At which pressure does the density of Al3SbAsP (P3m1) come to 3.575 g/cm³, within 0.020 g/cm³? The search answers this with PBE calculations in VASP 6.6.1. Calculations are available only at 0, 2, 4, 6 and 8 GPa.

The starting point is 0 GPa. There the value is 3.459 g/cm³.

A result that is too low calls for a change of setting. The change is chosen because pressure raises the density. 2 GPa is taken next. It yields 3.563 g/cm³. This is within the tolerance. The search ends here.